Which of the films with (010) faces that contain germanium has the work function we want

Out of 11 films with (010) faces that contain germanium, we look for one with a work function of 4.109 eV, within 0.040 eV, and compute the work function one candidate at a time with PBEsol in VASP.

From earlier calculations we already have the mean nearest-neighbour distance of each candidate, and we put them in a table.

\begin{tabular}{lrrr}
\hline
candidate & crystal structure & film & mean nearest-neighbour distance (Å) \\
\hline
W3Si4Ge2(010) & Fmm2 & 20.6 Å & 2.5705 \\
NiPtGe2(010) & P2\_1/m & 5.4 Å & 2.3568 \\
Si4GeC(010) & Cm & 5.4 Å & 2.0409 \\
Pt4Si2GePb(010) & – & 12 Å, Pb at the surface & 2.4317 \\
Na6ZnGe2(010) & C2/m & 5.2 Å & 2.7029 \\
Ni2SiGe(010) & Pmc2\_1 & 17.0 Å & 2.2842 \\
Ni2Pt2Si3Ge(010) & – & 11 Å, Ge at the surface & 2.3573 \\
CoNiGe2(010) & Pmn2\_1 & 15.9 Å & 2.3257 \\
RuGeO4(010) & Cmmm & 6.3 Å & 1.8579 \\
PdIrGe2(010) & Pmc2\_1 & 18.6 Å & 2.4584 \\
Pt4Si2GeSn(010) & – & 12 Å, Sn at the surface & 2.4251 \\
\hline
\end{tabular}

Earlier results for films with (010) faces that contain germanium show that those with a larger mean nearest-neighbour distance mostly have a smaller work function. We use that to pick which candidate to try.

1. First up is Si4GeC(010). It comes out at 5.085 eV.
2. Too high. We move to a larger mean nearest-neighbour distance and take CoNiGe2(010), whose mean nearest-neighbour distance is 2.3257 Å. It gives 4.744 eV.
3. That is too high, so we pick a crystal with a larger mean nearest-neighbour distance: PdIrGe2(010), at 2.4584 Å, which gives 4.461 eV.
4. A straight line through the last two results aims at a mean nearest-neighbour distance near 2.6235 Å. So we run W3Si4Ge2(010), whose mean nearest-neighbour distance of 2.5705 Å is the closest left, and get 4.389 eV.
5. The result is above the target, so we go for a larger mean nearest-neighbour distance. With Na6ZnGe2(010), at 2.7029 Å, we get 2.333 eV.

We stop the search at this point. Every result so far, read together with the search rule, points to a mean nearest-neighbour distance from 2.5705 Å to 2.7029 Å. None of the remaining candidates sits in that interval. Of everything we computed, W3Si4Ge2(010) comes closest with 4.389 eV.